Searching among crystals that contain indium for a target mean nearest-neighbour distance

This section identifies a crystal among 15 crystals that contain indium whose mean nearest-neighbour distance equals 2.0056 Å within 0.0400 Å. Each candidate is calculated in turn with PBE in SIESTA.

The candidates and their known mean atomic mass are as follows.

\begin{tabular}{lr}
\hline
candidate & mean atomic mass (u) \\
\hline
InNiCu2 (F-43m) & 75.2 \\
Zr4In5Co2 (P2/m) & 96.1 \\
Co3InN (Pm-3m) & 61.1 \\
In4SbAs2P (Cm) & 95.2 \\
AlGaIn2N4 (P3m1) & 47.8 \\
Ga3InSb2P2 (R3m) & 78.7 \\
AlIn5SbAs3P2 (P1) & 84.1 \\
Na5In3O4 (C2/m) & 43.6 \\
Ga3InP4 (Pm) & 56.0 \\
InCo2Ge (Heusler) & 76.3 \\
LuIn3 (Cu3Au type) & 129.9 \\
GaInSb2 (R-3m) & 107.0 \\
Ti3InC (Pm-3m) & 54.1 \\
Ga3InAs4 (Pm) & 78.0 \\
Mg3GaInO6 (R3m) & 32.1 \\
\hline
\end{tabular}

In earlier results for crystals that contain indium, crystals with a higher mean atomic mass mostly show a larger mean nearest-neighbour distance. The search relies on this trend.

Ga3InAs4 comes first, with a calculated mean nearest-neighbour distance of 2.5280 Å. The value exceeds the target. We therefore choose Na5In3O4, whose mean atomic mass is lower at 43.6 u, and obtain 2.2793 Å. A lower mean atomic mass should lower the result, so we calculate Mg3GaInO6, with 32.1 u, and find 2.0036 Å. The crystal thus meets the target of 2.0056 Å, and no further candidate is needed.